What we want is the biaxial strain in the (0001) plane at which SiGe (R-3m) has a mean nearest-neighbour distance of 2.4252 Å, give or take 0.0010 Å. To find it, we run PBE calculations in VASP 6.6.1. Here the choice is fixed in advance: a run is possible at -2, -1, 0, +1 and +2 % and at no other setting.

We start at -2 % and get 2.3939 Å. We are too low at this point. The physics helps here: stretching a crystal usually moves its atoms apart. So we move to 0 %, and that gives 2.4146 Å. From a linear estimate based on the last two runs, the target should be near +1.0 %, so the next run is at +1 %, the nearest available, giving 2.4247 Å. Close enough to 2.4252 Å, and the search ends after three runs.